Finding the biaxial strain in the (111) plane that gives Sr2ZrTiO6 (Fm-3m) a chosen density

At which biaxial strain in the (111) plane does the density of Sr2ZrTiO6 (Fm-3m) reach 5.34 g/cm³, within 0.01 g/cm³? Calculations with r2SCAN in VASP 6.6.1 answer this. Runs are possible at -2, -1, 0, +1 and +2 %, and not at any setting in between.

Starting at 0 %, the calculation gives 5.21 g/cm³.

Here the value is too low, and stretching a crystal usually lowers its density. This points to -2 % as the next setting, which yields 5.34 g/cm³.

Since this falls within the tolerance, the search is complete after two runs.